Calculations with PBEsol in VASP are used to find a suitable biaxial strain in the (111) plane for C (diamond). The target is a volume per atom of 5.81 Å³. The tolerance is 0.03 Å³. The available settings are limited to -2.4, -1.2, 0, +1.2 and +2.4 %.

The starting setting is 0 %. The calculated value there is 5.62 Å³. The current value is too low. It is known that stretching a crystal usually gives it more volume. The search therefore moves to +2.4 %, which gives 5.88 Å³.

Fitting a straight line to the last two runs gives an estimate of +1.8 %. The run is made at +1.2 %, the nearest available setting. The result is 5.75 Å³. No available setting meets the tolerance. The neighbouring settings +1.2 % and +2.4 % give results on either side of 5.81 Å³. Of the two, +1.2 % comes closest, with 5.75 Å³. Linear interpolation places the target near +1.8 %.